**Locating a given electron affinity among films that contain sulfur**

Calculations with r2SCAN in the unnamed code are used to find, among 12 films that contain sulfur, one whose electron affinity equals 3.87 eV within 0.06 eV. One candidate is calculated at a time.

Earlier calculations give the following values of band gap for the candidates.

| candidate | crystal structure | film | band gap (eV) |
|---|---|---|---|
| CdS(11-20) | wurtzite | 4.2 Å | 2.7 |
| ThSO(100) | P4/nmm | 5.9 Å | 2.9 |
| Mg4Se3S(11-20) | P-6m2 | 8.9 Å | 2.9 |
| InCdSbS(11-20) | R3m | 11.0 Å | 1.2 |
| SiS2(110) | I-42d | 9.7 Å | 2.8 |
| Bi2SO2(001) | Pnnm | 5.7 Å | 0.4 |
| Mg2Zn2SeS3(11-20) | P3m1 | 7.9 Å | 3.2 |
| MgZn4S5(100) | Imm2 | 3.8 Å | 3.5 |
| BeAg2SnS4(100) | I-4 | 8.4 Å | 1.6 |
| RuS2(001) | Pa-3 | 5.6 Å | 1.1 |
| MgZnSeS(11-20) | P3m1 | 8.1 Å | 3.2 |
| Mg6Se5S(010) | C2/m | 11.5 Å | 1.8 |

Earlier results for films that contain sulfur show that those with a larger band gap mostly have a smaller electron affinity. This guides the choice of the next candidate.

The first calculation, for RuS2(001), yields 4.03 eV. The value is above the target. Next comes a crystal with a larger band gap: InCdSbS(11-20), at 1.2 eV. Its result is 3.96 eV. To bring the result down, a crystal with a larger band gap is chosen, namely BeAg2SnS4(100) at 1.6 eV, and it yields 3.83 eV. This value lies within the tolerance, which identifies the crystal sought. The search stops after three runs.